We search 12 films that contain cadmium for one with an ionisation energy of 4.676 eV, within 0.070 eV. Each candidate is calculated in turn with LDA in GPAW 26.7.0. We took the structures as relaxed with r2SCAN and did not relax them again. The band gap of each candidate is known from previous calculations and is given in the table.

```
candidate          crystal structure    film  band gap (eV)
CdSb(010)                       Pbca   8.3 Å           0.62
CdS(11-20)                  wurtzite   8.3 Å           1.69
CdPbTeS(11-20)                   R3m   8.4 Å           1.09
CdSiTeC(11-20)                   R3m   5.8 Å           0.69
BeCdHgSe3(11-20)                P3m1   8.1 Å           1.27
BaCdAsF(100)                  P4/nmm   8.8 Å           0.81
CdHgS2(100)                   Pca2_1   7.2 Å           1.26
CdZnS2(11-20)                   P3m1   7.9 Å           1.96
CdHg4S5(100)                    Imm2   4.2 Å           1.41
CdSeO4(100)                   Pmn2_1  13.1 Å           2.02
ZnCdTe2(11-20)                  P3m1   8.8 Å           1.63
Cd2HgTe2Se(11-20)               P3m1   6.8 Å           1.03
```

In earlier results for films that contain cadmium, a larger band gap usually came with a higher ionisation energy. The search makes use of this.

First we calculate CdHgS2(100) and obtain 6.110 eV. This is too high, so we go to a crystal with a smaller band gap: CdSb(010), whose band gap is 0.62 eV. It gives 4.661 eV. The search ends here, since this crystal is the one sought.